We next determine the strain along [0001] under uniaxial stress that gives Co3Ge2Se2 (R-3m) a mean nearest-neighbour distance of 2.3383 Å, within 0.0010 Å, through a series of PBEsol calculations in VASP 6.6.1. Runs are available at -2.4, -1.2, 0, +1.2 and +2.4 % and at no other settings.

The first run, at +2.4 %, gives 2.3563 Å. The value so far is too high. Since stretching a crystal usually moves its atoms apart, the next run moved to +1.2 %, which gave 2.3507 Å.

A straight line through the last two runs reaches the target at about -1.5 %. The nearest available setting is -1.2 %, which gives 2.3386 Å. The result falls within the tolerance, so this setting is the one we keep.